Among 12 crystals of space group P3m1, the aim is one with a minimum direct gap of 1.525 eV, give or take 0.080 eV. The minimum direct gap is calculated with G0W0@PBE in ABINIT for one candidate after another. The atoms sit where a prior relaxation with PBE placed them.

For every candidate, the mean atomic mass is known in advance, as follows.

| candidate | mean atomic mass (u) |
|---|---|
| Li3LaSbP | 52 |
| Al2GaAs2P | 51 |
| YGaN2 | 47 |
| Li3LaAsP | 44 |
| GaInP2 | 62 |
| GaInAsP | 73 |
| Mg3Se2S | 44 |
| ScBN2 | 21 |
| Li3LaBiP | 67 |
| LaBiS3 | 89 |
| InAlN2 | 42 |
| Al2InSb3 | 89 |

Guided by earlier results for crystals of space group P3m1, the search relies on the finding that those with a higher mean atomic mass mostly show a smaller minimum direct gap.

To begin, Li3LaAsP is calculated. Its minimum direct gap is 1.365 eV. To bring the value up, a crystal with a lower mean atomic mass is chosen: InAlN2, at 42 u. It gives 1.532 eV. This crystal fits, and the search ends here.